**A wanted density and where to find it among crystals of space group R3m**

Our task is to find, among 13 crystals of space group R3m, a crystal with a density of 5.7 g/cm³, within 0.2 g/cm³. Each candidate is calculated in turn with SCAN, using VASP.

The table below lists the mean atomic mass of every candidate, which is known in advance.

| candidate | mean atomic mass (u) |
|---|---|
| AlBP2 | 25 |
| CsClO3 | 43 |
| InBN2 | 38 |
| ZrTiCN | 41 |
| B5Sb2P3 | 39 |
| LuAlO3 | 50 |
| Sc2O3 | 28 |
| GeTe | 100 |
| Al3GaInP5 | 42 |
| Tl3AsSe3 | 132 |
| Si2Ge3C3 | 39 |
| Al2SbAs | 63 |
| V2AlC | 35 |

Since earlier results for crystals of space group R3m mostly pair a higher mean atomic mass with a higher density, we can use the mean atomic mass to steer the search among these candidates.

The first candidate is Al3GaInP5, and the calculation gives a density of 3.3 g/cm³.

To raise the result, a candidate with a higher mean atomic mass is selected: GeTe (100 u), giving 6.2 g/cm³.

This is too high, so a crystal with a lower mean atomic mass is chosen next: Al2SbAs, with a mean atomic mass of 63 u. It gives 4.0 g/cm³.

At this point the search can go no further. The rule we have followed, together with what the calculations have shown, puts the mean atomic mass of the wanted crystal somewhere between 63 u and 100 u, yet none of the remaining candidates lies there. Of everything computed in the three runs, the value for GeTe came closest, at 6.2 g/cm³.